**Search among crystals of two elements for a prescribed minimum direct gap**

The search concerns which of 10 crystals of two elements has a minimum direct gap of 3.501 eV to within 0.080 eV. Candidates are evaluated one by one using LDA in Elk. The crystal structures were not relaxed in these calculations but taken from a prior relaxation with r2SCAN+rVV10.

Known values of the mean atomic mass are given for all candidates in the following table.

```
candidate	structure	mean atomic mass (u)
SnO	wurtzite	67
HC	P-3m1	7
PbS	Cmcm	120
GeH	P-3m1	37
Se2C	Pa-3	57
PbO	Pbcm	112
PbS	rock salt	120
MoO3	P2_1/m	36
WSe2	P6_3/mmc	114
TlI	rock salt	166
```

Candidates are selected on the basis that, for crystals of two elements, earlier results mostly link a higher mean atomic mass with a smaller minimum direct gap.

1. For MoO3, chosen as the starting candidate, the minimum direct gap is found to be 2.749 eV.
2. Since this result is too low, a crystal with a lower mean atomic mass is selected next: HC, with 7 u, which gives 3.448 eV.

This result is within the tolerance, so this crystal was identified as the one sought.